**Finding the thickness of a film with (100) faces that gives GaAlN2 (P-4m2) a chosen ionisation energy**

This section looks for the thickness of a film with (100) faces that gives GaAlN2 (P-4m2) an ionisation energy of 5.578 eV, allowing a tolerance of 0.020 eV. The calculations were carried out with LDA in CP2K. The crystal structures had already been relaxed with PBEsol before these calculations were done. It should be said that runs could only be carried out at 4.7, 7.9, 11 and 14.1 Å, and no intermediate settings were considered.

A first run was made at 14.1 Å, and the result is 5.934 eV.

The first run used the setting at one end of the available range, and the value it gave was too high. This meant that only the settings on one side of it were left to try, so the next run used 7.9 Å, which gave 5.799 eV.

The last step went the right way but not far enough, so the next run was further on, at 4.7 Å. It gives 5.582 eV.

As this falls within the tolerance, no further runs were needed.